Search over share of Na replaced by Li for a target density of NaI (rock salt)

The aim is a density of 4.34 g/cm³ for NaI (rock salt), within 0.03 g/cm³, and the share of Na replaced by Li needed for it is determined by calculation (PBEsol, VASP 6.6.1). The runs are limited to 0, 25, 75 and 100 %, and no other settings can be calculated.

A first run was made at 0 %, giving 3.78 g/cm³. Since the first run, at an extreme setting, gave a value that was too low, the settings on one side only are left. The next run is made with 75 %, giving 4.13 g/cm³. Since the last step moved in the right direction but fell short, a run further on, at 100 %, was made and gave 4.32 g/cm³. The value is accepted, since it falls within the tolerance of the target. The search ends after three runs.